## Search over strain along the line at right angles to a shortest lattice vector under uniaxial stress for a given minimum direct gap of GaInSeS (single layer)

This search determines the strain along the line at right angles to a shortest lattice vector under uniaxial stress that gives GaInSeS (single layer) a minimum direct gap of 1.19 eV within 0.01 eV. Each run is a PBE calculation in VASP. Results can be obtained for 0, +1.2, +2.4 and +4.8 %, and for no setting in between or beyond.

The first run, at +1.2 %, gives 1.24 eV. The value is too high. A single run gives no direction, so a second run follows at 0 %, giving 1.29 eV. Fitting a straight line to the last two results puts the target near +2.4 %. The run is made at +2.4 %, the nearest available setting, giving 1.19 eV. This meets the target within the tolerance. The search ends after three runs.